# On the choice of thickness of a film with (110) faces that gives HgZnTe2 (I-42d) a desired minimum direct gap

Calculations with r2SCAN+rVV10 in the unnamed plane-wave code are used to determine the thickness of a film with (110) faces at which HgZnTe2 (I-42d) attains a minimum direct gap of 1.224 eV, to within 0.020 eV. The calculations, however, can be carried out only at the settings 6.7, 8.9, 11.1 and 13.4 Å, and the answer must therefore be sought among these values.

The first run, at 8.9 Å, gives 1.485 eV.

The value is above the target, and a single run leaves open which way to go. A further run is therefore made at 13.4 Å, with the result 1.235 eV.

The result falls within the tolerance of the target, and the search is complete after two runs.